This section describes a search among 15 crystals of space group Pmmn for one whose formation energy equals -0.555 eV/atom, within 0.090 eV/atom. Each candidate is calculated individually with LDA in SIESTA. The known values of mean atomic mass for the candidates are given below.

| candidate | mean atomic mass (u) |
|---|---|
| VMoS4 | 46 |
| AgPt | 151 |
| VPdPt | 117 |
| Ni3Sn | 74 |
| ZrBrN | 62 |
| WMoTe4 | 132 |
| AgPd | 107 |
| CdPbS2 | 96 |
| PdSi | 67 |
| Nb2O5 | 38 |
| CuAg | 86 |
| TaNi3 | 89 |
| WMoS4 | 68 |
| CuSe | 71 |
| TaMoS4 | 68 |

For crystals of space group Pmmn, previous results indicate that the formation energy is mostly higher where the mean atomic mass is higher. The next candidate is chosen on this basis.

1. The first calculation is carried out for ZrBrN and yields a formation energy of -2.187 eV/atom.
2. Being below the target, this result points to a crystal with a higher mean atomic mass. VPdPt, whose mean atomic mass is 117 u, gives -0.464 eV/atom.
3. A linear estimate from the two most recent results puts the target near a mean atomic mass of 114 u. The nearest remaining candidate is AgPd (107 u), which yields -0.015 eV/atom.
4. For AgPd, the value departs from the target rather than approaching it. This indicates that other factors besides the mean atomic mass play a role. The search goes on. Being above the target, this result points to a crystal with a lower mean atomic mass. TaNi3, whose mean atomic mass is 89 u, gives -0.403 eV/atom.
5. The straight line through the two latest results reaches the target at a mean atomic mass near 82 u. CuAg, whose mean atomic mass of 86 u is the closest among those left, gives 0.150 eV/atom.
6. The result for CuAg moved away from the target, contrary to the rule of thumb, which shows that the mean atomic mass is not the only factor. The search continues. As the result is too high, a candidate with a lower mean atomic mass is taken next. For PdSi (67 u), the calculation gives -0.510 eV/atom.

The value agrees with the target of -0.555 eV/atom within the tolerance, so this crystal is the one being looked for.